Finding the biaxial strain in the (001) plane at which Al2SbAs (P-4m2) reaches a target volume per atom

The question addressed here is the biaxial strain in the (001) plane needed for the volume per atom of Al2SbAs (P-4m2) to reach 27.03 Å³ within 0.06 Å³. It is answered by PET-OMat-S calculations run in UPET. Calculations are available only at -2, -1, 0, +1 and +2 %.

At 0 %, the starting point, the value is 26.76 Å³.

So far the value is too low. It is known that stretching a crystal usually gives it more volume. The next run accordingly used +2 % and obtained 27.30 Å³.

A linear estimate from the last two runs places the target near +1.0 %. The closest setting that can be used is +1 %, and it yields 27.04 Å³.

The result is close enough to 27.03 Å³ to lie within the tolerance, so the search stops here.